Target elastic constant C13 of GaAlP2 (P3m1) and the corresponding strain along [0001] under uniaxial stress

An elastic constant C13 of 44.1 GPa, within 0.6 GPa, was sought for GaAlP2 (P3m1) by varying the strain along [0001] under uniaxial stress. All runs were performed with PBEsol in Quantum ESPRESSO. No settings other than -2, -1, 0, +1 and +2 % can be used in the calculations.

Initially, a value of 41.1 GPa was obtained at 0 %. As the value was too low and the direction of change was not yet known, a second run was made at +2 %. It gave 34.9 GPa. According to a straight line through the two latest results, the target lies at about −1.0 %. At −1 %, the nearest possible setting, 44.0 GPa was obtained. The value agrees with the target of 44.1 GPa within the tolerance, and the search was therefore stopped after three runs.